Finding the share of Ca replaced by Sr that gives Ca (fcc) a chosen mean nearest-neighbour distance

At which share of Ca replaced by Sr does Ca (fcc) have a mean nearest-neighbour distance of 3.94 Å, within 0.02 Å? Calculations with PBEsol in VASP provide the answer. It is worth keeping in mind that the runs are limited to a fixed set of settings, namely 0, 25, 50, 75 and 100 %.

At 50 %, the starting point, the result is 4.02 Å. This value lies above the target. One run alone does not tell us in which direction to go, so we try 25 % next and obtain 3.94 Å. This meets the target. The setting sought is 25 %, with 3.94 Å, found after two runs.